# A search among crystals that contain hafnium for a target formation energy

Calculations with PBE+D3(BJ) in the unnamed plane-wave code are used to find, among 12 crystals that contain hafnium, a crystal with a formation energy of -1.1282 eV/atom, within 0.0400 eV/atom. The candidates are treated one at a time.

Earlier calculations provide the volume per atom for every candidate. These values are collected below.

| candidate | structure | volume per atom (Å³) |
|---|---|---|
| HfSnSe2S2 | Cm | 23.85 |
| HfPtSe2S2 | P2/m | 21.46 |
| HfNb2SnS8 | P3m1 | 20.21 |
| HfSnSe2S2 | P3m1 | 23.74 |
| ZrHf4Se8S2 | P3m1 | 23.75 |
| HfPt3Se8 | C2/m | 21.83 |
| HfPtTe4 | P2/m | 27.06 |
| ZrHf2Nb2S10 | Cm | 20.19 |
| HfSnSe2S2 | P2/m | 23.89 |
| HfTiS4 | P-3m1 | 19.98 |
| HfSe2 | P6_3/mmc | 24.26 |
| ZrHf3P4I4 | P3m1 | 26.20 |

In selecting candidates, use is made of the observation, based on earlier results for crystals that contain hafnium, that a larger volume per atom is mostly associated with a higher formation energy.

As the first candidate, ZrHf2Nb2S10 is calculated, yielding a formation energy of -1.4488 eV/atom. This value is too low, so a crystal with a larger volume per atom is considered next: HfPt3Se8, whose volume per atom is 21.83 Å³. It gives -0.5330 eV/atom. Drawing a straight line through the two most recent results, the target corresponds to a volume per atom of roughly 20.76 Å³. Among the candidates left, HfNb2SnS8, with 20.21 Å³, lies closest, and its calculation gives -1.0897 eV/atom. The result matches the target of -1.1282 eV/atom within the tolerance, so this crystal is identified as the one sought.